The target is a density of 15.78 g/cm³ for WB (Cmcm), with a tolerance of 0.04 g/cm³. The pressure is varied between runs, each calculated with r2SCAN in VASP. At settings other than 0, 5, 10 and 20 GPa, no runs could be done.

The first run, at 0 GPa, gives 15.58 g/cm³. It is known that pressure raises the density. With the current value too low, the search therefore moves to 10 GPa, where the result is 15.99 g/cm³.

A linear estimate from the last two results places the target near 4.9 GPa. The run is made at 5 GPa, the closest available setting, and yields 15.79 g/cm³. With this value the tolerance is met, and the search is complete.